Finding the share of Si replaced by Ge that gives Al8Si3C3 (Cm) a chosen mean nearest-neighbour distance

Our task is to find the share of Si replaced by Ge for which the mean nearest-neighbour distance of Al8Si3C3 (Cm) comes to 2.165 Å, allowing a deviation of 0.001 Å. The calculations are done with PBE in VASP 6.6.1. Keep in mind that the search is limited to the settings 0, 33.3, 66.7 and 100 %, because runs can only be carried out at these.

At 0 %, the starting point, the calculation yields 2.153 Å. With the starting setting at one extreme and its result too low, the remaining options all lay in one direction. Following that direction, 33.3 % was run next and gave 2.160 Å. A linear estimate from the last two runs puts the target at roughly 57 %. The nearest setting available is 66.7 %, and the run there yields 2.165 Å. This meets the target within the tolerance, and the search stops here. All together, three runs were made.